Using r2SCAN+D3(BJ) in GPAW, we looked for the biaxial strain in the (001) plane at which the minimum direct gap of Ga3AlN4 (P-43m) equals 2.732 eV to within 0.020 eV. Runs are only possible at the following settings: -2, -1, 0, +1 and +2 %.

Starting from 0 %, the result is 2.868 eV. Since the value is too high and one point alone gives no direction, we try −1 % next, which yields 2.901 eV.

Since the last step took us further from the target, the next run is at +1 %, on the opposite side, and gives 2.744 eV. This lies within the tolerance of the target, so the search ends here, after three runs.

For reference, all of these runs are collected here in the order in which they were made.

```
strain (%)  minimum direct gap (eV)
0                             2.868
−1                            2.901
1                             2.744
```